We want to know at what biaxial strain in the (010) plane the strain normal to the plane of ZrTiPb2O6 (Pmm2) comes to -0.7 %, give or take 0.2 %. To find out, we run PET-MAD-S 1.6 in UPET. The available settings are -2.4, -1.2, +1.2 and +2.4 %. Nothing in between can be computed.

The first run, at -2.4 %, gives 1.7 %.

A value that is too high has to be corrected, and because a crystal that is stretched in a plane usually gets thinner across it, the correction means going to +1.2 %. That run gives -0.8 %.

We stop at +1.2 %, where the value of -0.8 % meets the target. In total we made two runs.

For the record, interpolation between runs gives about +1.06 % for exactly -0.7 %.